# Thickness of a film with (11-20) faces as a control parameter for the mean nearest-neighbour distance of HfB2 (P6/mmm)

For HfB2 (P6/mmm), the thickness of a film with (11-20) faces is sought at which the mean nearest-neighbour distance comes to 1.9952 Å, with a tolerance of 0.0010 Å. The runs are r2SCAN calculations performed in the unnamed plane-wave code. Within the present scheme, calculations are possible exclusively at 6.3, 7.8, 9.4 and 10.9 Å.

The initial run is made at 7.8 Å and yields 2.0044 Å. As the result is too high and its dependence on the setting is not yet known, a second run follows at 9.4 Å, which yields 2.0079 Å. As the previous step increased the distance from the target, the next run is made at 6.3 Å, on the opposite side, with the result 1.9954 Å. Since this is within the tolerance, the search terminates here, having required three runs.